This section looks for the biaxial strain in the (0001) plane at which Zn2GeSnO6 (R3) has a minimum direct gap of 2.006 eV. A deviation of 0.030 eV is allowed. The calculations use LDA in GPAW. Runs are possible only at the following settings: -2.4, -1.2, 0, +1.2 and +2.4 %.

The search begins at 0 %. Here the result is 2.152 eV. The first result is too high. It is not yet clear which way to go. To find out, a run at +2.4 % follows. It gives 1.857 eV.

A linear estimate from the last two runs puts the target near +1.2 %. The closest setting I can use is +1.2 %. The result there is 2.016 eV. The target of 2.006 eV is met within the tolerance. The search took three runs.